The aim is to find the pressure at which CuInS2 (I-42d) has a density of 5.10 g/cm³, within 0.02 g/cm³. Each run is a PBEsol calculation in GPAW 26.7.0. The choice of setting is restricted to 0, 1.5, 3, 4.5 and 6 GPa.

The search begins at 0 GPa, which gives 4.84 g/cm³. Because pressure raises the density, a value that is too low calls for a move toward 1.5 GPa. That run gives 4.93 g/cm³. A straight line through the last two runs reaches the target at about 4.3 GPa. The nearest available setting is 4.5 GPa, which gives 5.09 g/cm³. This is within the tolerance, and the search ends after three runs.